Problem: at which biaxial strain in the (001) plane does the mean nearest-neighbour distance of Al3In3Co2Au2 (Pm) reach 2.536 Å, within 0.002 Å? We answer this with MACE-MPA-0 calculations in MACE. Calculations are available only at the following settings: -2.4, -1.2, 0, +1.2 and +2.4 %.

The first run, at 0 %, gives 2.551 Å.

So far the result is too high. We know that stretching a crystal usually moves its atoms apart. Following that, the next run uses −2.4 % and yields 2.537 Å.

With this result inside the tolerance, the search ends after two runs.